## Target longitudinal speed of sound of WO3 (ReO3 type) and the share of O replaced by S that yields it

The aim is to find the share of O replaced by S that brings the longitudinal speed of sound of WO3 (ReO3 type) to 6.041 km/s, within 0.040 km/s. We answer this with r2SCAN in VASP. The available settings are limited to 0, 33.3, 66.7, 83.3 and 100 %.

We start at 100 % and obtain 5.947 km/s. Because the first run already sits at the end of the available range and its result is too low, the search continues on the one remaining side with 66.7 %, which yields 6.576 km/s. Between 66.7 % and 100 %, where the target lies, we try 83.3 % and obtain 6.043 km/s. We reach the target at 83.3 % with 6.043 km/s, using three runs altogether. By interpolation, the value would equal 6.041 km/s at approximately 83.6 %.